Among 9 films that contain aluminium, the search looks for an electron affinity of 3.0 eV, within 0.1 eV. Each candidate receives its own calculation with PBE in CP2K 2026.2. The crystal structures come from an earlier relaxation with a different method, PBEsol.

For each candidate, the band gap is already known from earlier calculations:

| candidate | crystal structure | film | band gap (eV) |
|---|---|---|---|
| TaAlO4(001) | C2/m | 18.5 Å | 3.9 |
| Al2InAsP2(11-20) | P3m1 | 8.0 Å | 1.3 |
| Al2SbP(11-20) | P3m1 | 6.1 Å | 0.5 |
| Al4AsP3(010) | Cm | 5.9 Å | 0.3 |
| Al3InAs4(010) | Cm | 10.2 Å | 0.9 |
| Al2GaSb3(11-20) | P3m1 | 8.7 Å | 0.7 |
| Sc3AlInN5(110) | I4mm | 4.5 Å | 0.7 |
| AlGa2As3(010) | Imm2 | 12.1 Å | 0.9 |
| Al2GaAs2P(100) | Imm2 | 7.9 Å | 1.1 |

In earlier results for films that contain aluminium, the electron affinity is mostly smaller when the band gap is larger. The candidates are chosen with this in mind.

Al2GaSb3(11-20) comes first and gives 4.1 eV. That is too high, so the next candidate has a larger band gap: Al2InAsP2(11-20), with a band gap of 1.3 eV. It gives 4.2 eV. The result for Al2InAsP2(11-20) moves away from the target, against the rule of thumb, so the band gap does not settle the matter alone. Since the value lies above the target, the search picks TaAlO4(001), whose band gap of 3.9 eV is larger. It gives 2.9 eV. This crystal is the one the search looks for, so the search stops here.